Which of 13 crystals that contain arsenic has a maximum zone-centre phonon frequency without LO shift of 647 cm⁻¹, to within 10 cm⁻¹? We calculate the maximum zone-centre phonon frequency without LO shift for one candidate at a time, using PET-OMAD-S in UPET 0.3.1.

The mean nearest-neighbour distance of every candidate is already known from earlier calculations, and the values are collected in the following table.

| candidate | mean nearest-neighbour distance (Å) |
|---|---|
| GaInB2As4 (P4/mmm) | 2.47 |
| In4B2AsP5 (Pm) | 2.24 |
| CaMg2BiAs (P3m1) | 2.82 |
| Li2CuAs (P6_3/mmc) | 2.49 |
| LiMg4As3 (P-6m2) | 2.65 |
| AlGa3Sb2As2 (Cmm2) | 2.52 |
| Ga7As3N4 (R3m) | 2.06 |
| TaNbAsP (Cm) | 2.53 |
| MgSiAsP (I2_12_12_1) | 2.35 |
| CaMgZn4As4 (P2/m) | 2.57 |
| CaRu2As2 (I4/mmm) | 2.58 |
| Al3Ga2As2P3 (Cm) | 2.38 |
| As2Se5 (Fdd2) | 2.37 |

Earlier results for crystals that contain arsenic show that mean nearest-neighbour distance and maximum zone-centre phonon frequency without LO shift mostly move in opposite directions, so that a larger mean nearest-neighbour distance tends to go with a smaller value of maximum zone-centre phonon frequency without LO shift. We use this to guide the choice among the candidates. For Li2CuAs, our first candidate, the result is 421 cm⁻¹. Since the result is too low, we choose In4B2AsP5, whose mean nearest-neighbour distance of 2.24 Å is smaller. The calculation gives 653 cm⁻¹. With this result the search ends, since the crystal matches the target of 647 cm⁻¹.